Search for the biaxial strain in the (0001) plane that gives Al5GaAs3P3 (P3m1) the wanted in-plane stress

Here the question is at what biaxial strain in the (0001) plane the in-plane stress of Al5GaAs3P3 (P3m1) comes to 3.50 GPa within 0.40 GPa, and it is answered by PBEsol+D3(BJ) calculations run in GPAW 26.7.0. At -2, -1, +1 and +2 %, and at no other setting, runs could be performed.

The search begins at -2 %, where the result is -3.76 GPa. So far the result is too low, and more stretching needs more tensile stress. The search therefore moves to -1 %, where the value is -1.83 GPa.

Joining the last two runs by a straight line gives an estimate of about +1.8 %, and the closest setting that can be used, +2 %, gives 3.36 GPa. This lies within the tolerance, so the search ends here.